### Target minimum direct gap: a search through crystals that contain beryllium

This search covers 13 crystals that contain beryllium. It looks for a minimum direct gap of 6.4 eV, within 0.3 eV. Each run is a PBE calculation in GPAW for a single candidate. The mean atomic mass is available for all candidates. The table shows it.

| candidate | structure | mean atomic mass (u) |
|---|---|---|
| Sc2BeP2Te | P-6m2 | 48.08 |
| LiBeAs | P4/nmm | 30.29 |
| MgBe2Pb2S5 | C2/m | 61.70 |
| CaBeS4 | P2_1/c | 29.56 |
| BeF2 | fluorite | 15.67 |
| Be4TeSe3 | P-43m | 50.07 |
| BeSO4 | F-43m | 17.51 |
| Zn6BeCdS8 | P-42m | 48.14 |
| BeF2 | P6_222 | 15.67 |
| CsBe2BO3F2 | R32 | 27.53 |
| Zn3Be2Hg3S8 | P3m1 | 67.03 |
| ZnBe3Hg2Te6 | P3m1 | 104.93 |
| ZnBeTeS | R3m | 58.51 |

For crystals that contain beryllium, earlier results link the mean atomic mass to the minimum direct gap. A higher mean atomic mass mostly means a smaller minimum direct gap. Candidates are chosen accordingly.

Run 1: Sc2BeP2Te. Result: 1.3 eV. Too low. The next pick is BeF2 (fluorite), whose mean atomic mass is lower, at 15.67 u. It gives 7.1 eV. Linear estimate: mean atomic mass of about 19.58 u. Nearest remaining candidate: BeSO4, at 17.51 u. Result: 6.2 eV. This crystal is the one sought. The search ends after three runs.